At which strain along [111] under uniaxial stress does the Sommerfeld coefficient of MnAl (CsCl type) come to 21.26 mJ/(K²·mol of atoms), within 0.05 mJ/(K²·mol of atoms)? This question is answered here with PBEsol+DMFT calculations in w2dynamics 1.1.5 on the bands of Quantum ESPRESSO 7.5. All calculations were done on structures that had previously been relaxed with PBEsol. DMFT describes the paramagnet at 600 K. Only the settings -1.5, -0.75, 0, +0.75 and +1.5 % were available for the runs.

A first run was made at 0 % and gave 21.69 mJ/(K²·mol of atoms). This is too high, and one run alone does not show which way to go, so a second run was made at +1.5 %, which gives 22.28 mJ/(K²·mol of atoms). A linear estimate from the last two runs puts the target near -1.09 %, so I chose the nearest available setting, -0.75 %, where the result is 21.39 mJ/(K²·mol of atoms). The last step went in the right direction but not far enough, so the next run was made further on at -1.5 %, which gives 21.23 mJ/(K²·mol of atoms). That is within the tolerance, so this run concluded the search.